Which of 14 sheets that contain hafnium has an energy above the bulk of 0.21 J/m², within 0.01 J/m²? Candidates are calculated one at a time, using LDA in SIESTA 5.4.2. Earlier calculations give the mean nearest-neighbour distance of each candidate:

```
candidate           form  mean nearest-neighbour distance (Å)
HfSeS           5 layers                                2.556
HfSe2           4 layers                                2.640
HfSnSe2S2   single layer                                2.555
HfTe2           2 layers                                2.845
Hf2BrN2Cl   single layer                                2.313
HfPtSe3S    single layer                                2.484
HfSnO3          2 layers                                2.080
ZrHfSe4     single layer                                2.647
HfTiTe2Se2  single layer                                2.634
ZrHfTeSe3   single layer                                2.676
HfS3            2 layers                                2.333
HfBrN       single layer                                2.299
HfTiAs2Br2  single layer                                2.559
HfPtTe2Se2      2 layers                                2.608
```

The choice is guided by earlier results for sheets that contain hafnium. There, a larger mean nearest-neighbour distance usually means a higher energy above the bulk. The opening candidate, HfTiAs2Br2, yields 0.33 J/m². The value lies above the target. A candidate with a smaller mean nearest-neighbour distance is needed. HfBrN, at 2.299 Å, gives 0.16 J/m². By a linear estimate, the target lies near a mean nearest-neighbour distance of 2.375 Å. The next candidate is HfS3 (2.333 Å), the closest left. It gives 0.30 J/m². The result is too high. Next is Hf2BrN2Cl, with a smaller mean nearest-neighbour distance (2.313 Å). It gives 0.21 J/m². This is the crystal sought. The search ends.